### Adjustment of strain along [11-20] under uniaxial stress to meet a Fermi velocity specification for Rh (hcp)

Question: at which strain along [11-20] under uniaxial stress does the Fermi velocity of Rh (hcp) reach 3.679 ×10⁵ m/s, within 0.008 ×10⁵ m/s? Calculations with PBE in Elk are used to answer it. Runs are available only at 0, +0.8, +1.6 and +2.4 %.

A first calculation at +2.4 % returns 3.521 ×10⁵ m/s. The first run used the setting at one end of the range, and its value came out too low. Only settings on one side remain, so +0.8 % is next. It gives 3.634 ×10⁵ m/s.

From the last two points, a linear estimate places the target at about +0.16 %. The run at 0 %, the closest setting, returns 3.678 ×10⁵ m/s. This lies within tolerance of the target of 3.679 ×10⁵ m/s, and the search ends after three runs.